## A screen of crystals of the Cu3Au type for a chosen Young's modulus

We search 12 crystals of the Cu3Au type for one with a Young's modulus of 94.1 GPa, within 10.0 GPa, computing candidates one by one with MACE-MPA-0 in MACE 0.3.16.

Known values of the volume per atom, taken from earlier calculations, are given for all candidates in the table.

| candidate | volume per atom (Å³) |
|---|---|
| NiPt3 | 14.6 |
| Li3Cd | 18.4 |
| NbPt3 | 16.0 |
| YTl3 | 27.3 |
| TaPt3 | 15.9 |
| YGa3 | 19.6 |
| Rh3Mo | 14.4 |
| FeCu3 | 12.2 |
| AgBi3 | 28.9 |
| ZnNi3 | 11.5 |
| VPt3 | 15.1 |
| PtW3 | 15.7 |

The choice is guided by earlier results for crystals of the Cu3Au type: where the volume per atom is larger, the Young's modulus is mostly lower.

Starting from NbPt3, the calculated Young's modulus is 204.6 GPa.

With the result too high, we turn to YGa3, which has a larger volume per atom (19.6 Å³). Result: 100.2 GPa.

That matches the target of 94.1 GPa, and the search among crystals stops here.